At which biaxial strain in the (0001) plane does the density of TiCoSi (P-62m) come to 5.75 g/cm³, within 0.01 g/cm³? This is determined from PBE calculations carried out in the unnamed plane-wave code. Runs can be performed at -0.5, 0, +0.5 and +1 % and at no other settings.

The search begins at +0.5 %, where the value is 5.73 g/cm³.
The current value is too low. It is known that stretching a crystal usually lowers its density. The search therefore moves to 0 %, which yields 5.76 g/cm³.
The target, 5.75 g/cm³, is thus reached within the tolerance after two runs.